### Finding the biaxial strain in the (11-20) plane that gives SiC (P3m1) a target density

At which biaxial strain in the (11-20) plane does the density of SiC (P3m1) reach 3.22 g/cm³, within 0.01 g/cm³? We answer this with PBEsol calculations in the unnamed plane-wave code. Only -1.5, 0, +1.5 and +3 % can be chosen as settings for a run.

Our first calculation is at +1.5 %. It gives 3.14 g/cm³. The value so far is too low. Since stretching a crystal usually lowers its density, the next run uses 0 %, which gives 3.22 g/cm³. This is close enough to 3.22 g/cm³, so the search is complete after two runs.